The goal is a bulk modulus of 122.43 GPa, to within 2.00 GPa, among 11 crystals of space group Pmn2_1 that contain tin. Candidates are calculated one after another with PET-OMat-S in UPET. Earlier calculations give the following mean nearest-neighbour distances for the candidates.

\begin{tabular}{lr}
\hline
candidate & mean nearest-neighbour distance (Å) \\
\hline
NiAg2Sn & 2.7885 \\
Cs2SnPbI6 & 3.3391 \\
Mg2Cu2SnSb & 2.6865 \\
CoCuSn2 & 2.6054 \\
ScTaSn2 & 2.8398 \\
ScNbSn2 & 2.8495 \\
Ti2Ni2SiSn & 2.4300 \\
NiCuAgSn & 2.6799 \\
CuAg2Sn & 2.8554 \\
Mn2Ir2SiSn & 2.5224 \\
CoAgSn2 & 2.6519 \\
\hline
\end{tabular}

Among crystals of space group Pmn2_1 that contain tin, a larger mean nearest-neighbour distance has mostly gone with a lower bulk modulus in earlier results, and the search uses this.

1. First run: Cs2SnPbI6, giving 9.26 GPa.
2. Below the target. Next is Mn2Ir2SiSn, whose mean nearest-neighbour distance is smaller at 2.5224 Å, with a result of 106.58 GPa.
3. Too low, so next comes a crystal with a smaller mean nearest-neighbour distance: Ti2Ni2SiSn, at 2.4300 Å. It gives 138.17 GPa.

After three runs, the search ends without a match. The results so far and the search rule place the wanted mean nearest-neighbour distance between 2.4300 Å and 2.5224 Å, but none of the untried candidates falls in that range. The closest result was that of Ti2Ni2SiSn, at 138.17 GPa.